Among 14 crystals with the cubic perovskite structure that contain bromine, the aim is to find one with a density of 5.361 g/cm³, within 0.100 g/cm³, calculating one candidate at a time with r2SCAN in VASP. For all candidates, the known mean atomic mass is given in the following table.

| candidate | mean atomic mass (u) |
|---|---|
| NaMgBr3 | 57 |
| RbSrBr3 | 83 |
| RbCaBr3 | 73 |
| KSrBr3 | 73 |
| NaSrBr3 | 70 |
| NaSnBr3 | 76 |
| RbZnBr3 | 78 |
| TlHgBr3 | 129 |
| NaCaBr3 | 61 |
| CsHgBr3 | 115 |
| CsSnBr3 | 98 |
| ZnTlBr3 | 102 |
| CsPbBr3 | 116 |
| SrTlBr3 | 106 |

The choice of the next candidate draws on earlier results for crystals with the cubic perovskite structure that contain bromine: there, a higher mean atomic mass mostly accompanies a higher density.

1. First, NaCaBr3 is calculated, giving a density of 2.801 g/cm³.
2. Since the value is too low, a crystal with a higher mean atomic mass is chosen next. This is CsHgBr3, with 115 u, and it gives 5.396 g/cm³.

With this result inside the tolerance, the search among crystals ends after two runs.